This search runs through 12 crystals that contain antimony one by one. It stops at a shear modulus of 27.5 GPa, within 2.0 GPa. All calculations use MACE-MPA-0 in MACE 0.3.16.

The formation energy of every candidate is known from earlier calculations. It is listed below.

| candidate | structure | formation energy (eV/atom) |
|---|---|---|
| Ba2NbSbO6 | P4/mmm | -2.542 |
| Sr4BiSb | Cmcm | -0.793 |
| GaSb | wurtzite | -0.166 |
| AlIn3Sb3P | Pmm2 | -0.151 |
| Al4SbAs3 | Amm2 | -0.382 |
| Al2Ga4SbAs2P3 | Cm | -0.386 |
| ScPb2SbO6 | P4/mmm | -1.960 |
| La2AgIrSb2 | R3m | -0.774 |
| PdPt3Sb8 | R-3 | -0.440 |
| Ca6Sb2AsN | Fm-3m | -1.024 |
| AlSb3P4 | Pmm2 | 0.011 |
| Mg3Si2GeSb6 | P31m | 0.034 |

Earlier results for crystals that contain antimony show a trend. Those with a higher formation energy mostly have a lower shear modulus. This guides the choice. First up: AlIn3Sb3P, with a calculated shear modulus of 20.4 GPa. The result falls short of the target. So the search moves to a lower formation energy, picking PdPt3Sb8 (-0.440 eV/atom). The result is 42.5 GPa. A straight line through the last two results puts the target at a formation energy of about -0.244 eV/atom. Of the remaining candidates, GaSb comes nearest, at -0.166 eV/atom. It gives 26.5 GPa. This crystal meets the target of 27.5 GPa. The search stops.